The maximum zone-centre phonon frequency without LO shift of 10 crystals of two elements is to be calculated with r2SCAN in GPAW, one candidate at a time, until one meets 329 cm⁻¹ within 10 cm⁻¹. The mean atomic mass is already known for every candidate and is listed in the table below.

```
candidate	structure	mean atomic mass (u)
YSn3	Cu3Au type	111.3
PtGe	zinc blende	133.9
Au3Sn	Fm-3m	177.4
KF	rock salt	29.0
Al2Ir	antifluorite	82.1
HfAl	Cmcm	102.7
InAs	rock salt	94.9
MgO	rock salt	20.2
CaF2	fluorite	26.0
Au2Pb	cubic Laves	200.4
```

Earlier results for crystals of two elements show that those with a higher mean atomic mass mostly have a lower maximum zone-centre phonon frequency without LO shift, and this guided the choice of candidates.

We begin with Au3Sn, which gives 96 cm⁻¹. The value falls short of the target, so the next candidate has a lower mean atomic mass. This is KF, with 29.0 u, and it gives 196 cm⁻¹. Since the result lies below the target, we turn to a crystal with a lower mean atomic mass, namely MgO (20.2 u), which yields 399 cm⁻¹. The value exceeds the target, so the next candidate has a higher mean atomic mass. This is CaF2, with 26.0 u, and it gives 328 cm⁻¹. This is the crystal that was sought, and the search ends here.